The aim of this part of the work was to locate the share of Nb replaced by W for which the density of Nb (bcc) equals 16.414 g/cm³ within a tolerance of 0.500 g/cm³. The calculations were carried out with PBEsol in VASP. Since runs are possible only at 0, 25, 50, 75 and 100 %, the answer is restricted to these values.

The search started from 0 %, which gives a value of 8.832 g/cm³.

With the first run at the edge of the range giving too low a value, the search could continue in one direction only, and the run at 25 % then gave 11.359 g/cm³.

Drawing a straight line through the last two points suggests that the target is reached at roughly 75 %. At the nearest available setting, 75 %, the calculation yields 16.661 g/cm³.

This value lies within the tolerance, so the search was complete after three runs.